To find which of 12 films that contain yttrium has a band gap of 3.7 eV within 0.1 eV, I calculated the band gap for one candidate at a time with PBEsol in VASP.

The mean nearest-neighbour distance of every candidate is available from previous calculations, listed below.

```
candidate,crystal structure,film,mean nearest-neighbour distance (Å)
YTiGe(100),P4/nmm,8.0 Å,2.7262
GdY2P3(001),–,"8 Å, Y at the surface",2.7778
YPO4(100),–,"10 Å, O at the surface",1.6688
YScO3(11-20),R3c,11.1 Å,2.0800
YCu(110),CsCl type,14.5 Å,2.8351
YZnPO(11-20),R-3m,5.8 Å,2.2585
NaYS2(11-20),R-3m,7.9 Å,2.6455
YSc2N3(010),Immm,4.6 Å,2.1535
Y2MgC2(11-20),P-6m2,3.7 Å,2.3614
YNi(010),Pnma,8.1 Å,2.5447
Y2AlInN4(11-20),P3m1,9.0 Å,2.0387
LaYO3(11-20),P-3m1,7.6 Å,2.2142
```

Among films that contain yttrium, a larger mean nearest-neighbour distance has mostly gone together with a smaller band gap in earlier results, and we can use that to pick candidates.

1. First up is NaYS2(11-20), with a band gap of 2.4 eV.
2. That is too low, so the next candidate should have a smaller mean nearest-neighbour distance: Y2MgC2(11-20), with 2.3614 Å. It gives 0.0 eV.
3. That goes against the rule of thumb: Y2MgC2(11-20) is further from the target, so the mean nearest-neighbour distance alone doesn't decide it. To bring the value up, the next candidate needs a smaller mean nearest-neighbour distance. That is YPO4(100), with 1.6688 Å, which gives 5.0 eV.
4. We are above the target, so I chose YScO3(11-20), which has a larger mean nearest-neighbour distance (2.0800 Å). The calculation gives 3.7 eV.

YScO3(11-20) gives 3.7 eV, which meets the target of 3.7 eV, in four runs.